## Biaxial strain in the (001) plane as a handle on the volume per atom of In2AsP (P-4m2)

For In2AsP (P-4m2), the task is to tune the biaxial strain in the (001) plane until the volume per atom is 28.342 Å³ to within 0.080 Å³. The calculations were done with PBE in Quantum ESPRESSO 7.5. Runs are limited to -3, -1.5, 0, +1.5 and +3 %, and no other settings are available.

First run: -3 %, giving 27.129 Å³. The current value is too low, and stretching a crystal usually gives it more volume. That makes 0 % the sensible next step. It gave 27.958 Å³. A straight line through the last two runs hits the target at about +1.4 %. The nearest setting available is +1.5 %, which gives 28.324 Å³. This one is inside the tolerance, which ends the search.